### Finding a target formation energy among crystals of three elements

Question: which of 10 crystals of three elements has a formation energy of -3.1255 eV/atom, within 0.0900 eV/atom? Method: PBE in the unnamed plane-wave code, one candidate per run. Below is the volume per atom for every candidate. These values were calculated earlier.

```
candidate,volume per atom (Å³)
Al2Cd3Pd3 (Pmm2),17.20
TaWS8 (P422),18.79
W4SiGe5 (Imm2),20.89
GdMnO3 (R-3c),11.57
RuPbO3 (cubic perovskite),12.70
K3MoI6 (Fm-3m),46.38
HfTi3O8 (Immm),11.20
Ta3AlC2 (P6_3/mmc),13.36
Ta3WSi8 (Immm),14.47
NbOsO4 (Cmmm),11.45
```

Among crystals of three elements, those with a larger volume per atom mostly have a higher formation energy. The search uses this as a guide.

The search starts with NbOsO4. The result is -1.6839 eV/atom. This is too high. A crystal with a smaller volume per atom is next: HfTi3O8, with 11.20 Å³. It gives -3.1027 eV/atom. That is close enough to -3.1255 eV/atom. This crystal is the one looked for.